# Sc2AlInN4 (Imma): finding the pressure that gives a wanted mean nearest-neighbour distance

We looked for the pressure at which the mean nearest-neighbour distance of Sc2AlInN4 (Imma) comes to 2.1739 Å, allowing a tolerance of 0.0010 Å. Each run used PBE in SIESTA. Calculations are available only at the following settings: 0, 3, 6 and 9 GPa.

The first run, at 9 GPa, gives 2.1658 Å.
The value so far is too low. Since pressure usually brings the atoms closer together, the next setting to try is 3 GPa, which gives 2.1827 Å.
A straight-line estimate through the last two runs lands at about 6.1 GPa. Since 6 GPa is the nearest available setting, that was run next, giving 2.1744 Å.
The search is finished: the result lies within the tolerance, reached in three runs.

The table below lists every run described above, in the order in which they were made.

| pressure (GPa) | mean nearest-neighbour distance (Å) |
|---|---|
| 9 | 2.1658 |
| 3 | 2.1827 |
| 6 | 2.1744 |